### Which of the crystals of space group P4mm that contain ruthenium has the wanted density of states near the Fermi level

I was looking for one among 12 crystals of space group P4mm that contain ruthenium with a density of states near the Fermi level of 0.384 states/eV per atom, to within 0.040 states/eV per atom. Each candidate was calculated in turn in CP2K using PBE. The crystal structures had been relaxed with PBEsol before these calculations. The table below gives the known mean atomic mass of each candidate.

```
candidate    mean atomic mass (u)
PtRuSiGe                    99.22
AlGaNiRu                    64.12
Al3CoNiRu                   49.94
Mn3In2Ru3C2                 72.17
AlAg2Ru2As                  86.63
CoCuPtRu                   104.66
TiNiIrRu                    99.96
TaAlNiRu                    91.92
Al5Ni2IrRu2                 64.67
CrInCuRu                    82.86
TiNiPtRu                   100.68
NiIrRuGe                   106.15
```

I relied on a trend seen in earlier results for crystals of space group P4mm that contain ruthenium: a higher mean atomic mass mostly came with a higher density of states near the Fermi level.

My first pick was Mn3In2Ru3C2, with a result of 0.562 states/eV per atom. Since the value was too high, I went for AlGaNiRu, with a lower mean atomic mass of 64.12 u. It came out at 0.345 states/eV per atom. The result was within the tolerance, so the search among the crystals ended here after two runs.